This entry seeks a crystal with a band gap of 3.5 eV, within 0.2 eV, among 11 crystals that contain potassium. Each candidate is calculated in turn with GLLB-SC, using GPAW. Before these calculations, the structures were relaxed with PBE.

The known mean atomic masses of the candidates are as follows.

```
candidate,structure,mean atomic mass (u)
K4BeAsP,R3m,38.8
KPbCO3F,P-6m2,46.5
KInTe2,I4/mcm,102.3
K2PtBr6,Fm-3m,83.6
KAlO2,Fd-3m,24.5
KBrO3,R3m,33.4
K2NaAlF6,Fm-3m,24.2
K2PtC2,P-3m1,59.5
K2Sn2SbAs,P3m1,85.4
KBiS2,R-3m,78.0
KAgIBr,R3m,88.4
```

Earlier results for crystals that contain potassium show that those with a higher mean atomic mass mostly have a smaller band gap. This guides the choice of candidate. K2NaAlF6 is taken first. Its band gap is 12.8 eV. The value lies above the target, so KInTe2, whose mean atomic mass of 102.3 u is higher, is calculated next, giving 1.9 eV. Linear estimation from the last two results points to a mean atomic mass near 90.8 u. KAgIBr, whose mean atomic mass is 88.4 u, is the closest left, and it gives 4.0 eV. The mean atomic mass of the wanted crystal should lie between 88.4 u and 102.3 u, on the evidence of the results so far and the rule behind the search. No untried candidate is to be found there, so the search stopped after three runs. The nearest result was 4.0 eV, for KAgIBr.